Calculations with MACE-MPA-0 in MACE 0.3.16 serve to locate the strain along [001] under uniaxial stress at which InN (rock salt) reaches a volume per atom of 12.886 Å³, within 0.008 Å³. The available settings were limited to -1.6, -0.8, 0, +0.8 and +1.6 %.

The search begins at +1.6 %, with a result of 13.018 Å³. So far the result is too high, and because stretching a crystal usually gives it more volume, the search moves to +0.8 %. There the calculation gives 12.974 Å³. A straight line through the last two runs reaches the target at about -0.80 %. The nearest available setting is -0.8 %, which gives 12.891 Å³. This is within the tolerance, and the search ends after three runs.

Below, the runs are collected in the order in which they were performed.

```
strain (%)  volume per atom (Å³)
1.6                       13.018
0.8                       12.974
-0.8                      12.891
```